Matching the change in volume per atom to a target across point defects in crystals that contain antimony

Which of 9 point defects in crystals that contain antimony has a change in volume per atom of -1.895 %, within 0.100 %? The change in volume per atom is calculated with PBEsol in the unnamed code, one candidate at a time.

Table: distance to the site's neighbours of each candidate, from earlier calculations.

```
candidate   crystal structure                                                              defect  mean distance to neighbours (Å)
EuZn2Sb2                P-3m1  Cu-doped, −2% biaxial strain in the (0001) plane, cell of 30 atoms                           2.6348
AlGaInSb3                  Cm                                          Si-doped, cell of 36 atoms                           2.5042
Na2BiSbO4                  C2                                           F-doped, cell of 32 atoms                           2.3476
Ga6Sb3As2P                 Cm                                          Te-doped, cell of 24 atoms                           2.7213
CdSbO3                     R3                                          Ga-doped, cell of 40 atoms                           2.0814
AlSb              zinc blende                                          Hg-doped, cell of 54 atoms                           2.7517
ZnSnSb2                 I-42d                                          Ge-doped, cell of 40 atoms                           2.6781
InSb              zinc blende                                          Co-doped, cell of 32 atoms                           2.4826
GaInSb2                   R3m                                          Cd-doped, cell of 32 atoms                           2.7402
```

Guide for the choice: in earlier results for point defects in crystals that contain antimony, the change in volume per atom was mostly larger where the distance to the site's neighbours was larger.

1. The first candidate is Hg-doped AlSb, with a change in volume per atom of 0.438 %.
2. The value exceeds the target, so the next candidate has a smaller distance to the site's neighbours. F-doped Na2BiSbO4, at 2.3476 Å, gives -0.475 %.
3. Above the target. Next is Ga-doped CdSbO3, whose distance to the site's neighbours is smaller at 2.0814 Å, with a result of -1.937 %.

The crystal fits the target -1.895 %. The search is finished.